A target minimum direct gap among crystals of three elements

Which of 14 crystals of three elements has a minimum direct gap of 1.80 eV, within 0.20 eV? To answer this, candidates are calculated one after another with r2SCAN in the unnamed plane-wave code. For each candidate, the mean nearest-neighbour distance was already available from earlier calculations:

| candidate | structure | mean nearest-neighbour distance (Å) |
|---|---|---|
| Al2AsP | P-4m2 | 2.402 |
| GaIn2As3 | I-4m2 | 2.561 |
| Na3SbSe4 | I-43m | 2.711 |
| HfSnO4 | I4_1md | 2.068 |
| LaNbO4 | P2/c | 1.994 |
| ZrHf2O6 | P-3m1 | 2.189 |
| In3BiS6 | P2_1/m | 2.549 |
| Y3AlO6 | R3 | 2.034 |
| Si5Ge6Pb | C2 | 2.420 |
| Li3VS4 | P-43m | 2.265 |
| Cs2Pb2O3 | R-3m | 2.472 |
| LaGaO3 | R-3c | 2.066 |
| ScAgO2 | P6_3/mmc | 2.085 |
| Zn2CdTe3 | P6_3mc | 2.680 |

The choice was guided by earlier results for crystals of three elements, among which those with a larger mean nearest-neighbour distance mostly have a smaller minimum direct gap.

For the first candidate, ZrHf2O6, the result is 4.19 eV.

The result is above the target, so we choose a crystal with a larger mean nearest-neighbour distance, namely GaIn2As3 (2.561 Å). It gives 0.20 eV.

A straight line through the last two results puts the target at a mean nearest-neighbour distance of about 2.412 Å. Of the remaining candidates, Si5Ge6Pb comes nearest (2.420 Å), and it gives 0.75 eV.

Since the value is too low, the next candidate is Li3VS4, with a smaller mean nearest-neighbour distance of 2.265 Å. Its result is 2.43 eV.

From a straight line through the last two results, the target should lie at a mean nearest-neighbour distance of about 2.323 Å. Al2AsP, at 2.402 Å, is the nearest of those left and gives 1.82 eV.

The search stopped here, since this crystal gives the required value within the tolerance.